## Finding the pressure that gives VPt (Pmma) a target lattice parameter a

We want the pressure at which VPt (Pmma) has a lattice parameter a of 4.331 Å, to within 0.002 Å. The runs use r2SCAN in VASP 6.6.1. The available settings are 0, 2.5, 5 and 10 GPa. There are no runs at any other setting.

The first calculation, at 0 GPa, yields 4.381 Å. The value so far is too high. Since pressure usually shortens the lattice parameters, the next setting to try is 5 GPa, on the side that this points to. It gives 4.355 Å. A linear estimate from the last two runs gives about 9.6 GPa. The closest available setting is 10 GPa, and it gives 4.331 Å. That meets the target of 4.331 Å within the tolerance, which ends the search.